The question was at which pressure the density of ScGaO3 (R32) reached 4.923 g/cm³, within 0.020 g/cm³. It was answered with PBE calculations in the unnamed plane-wave code. Runs were available for 0, 4, 8 and 16 GPa, and only for these.

At 4 GPa, the starting point, the result was 5.015 g/cm³. The result up to this point was too high, and pressure raises the density. The search accordingly moved to 0 GPa, where the value was 4.911 g/cm³. With this the target of 4.923 g/cm³ was met within the tolerance, and the search stopped. By interpolating between the runs, the setting for exactly 4.923 g/cm³ was estimated at about 0.46 GPa.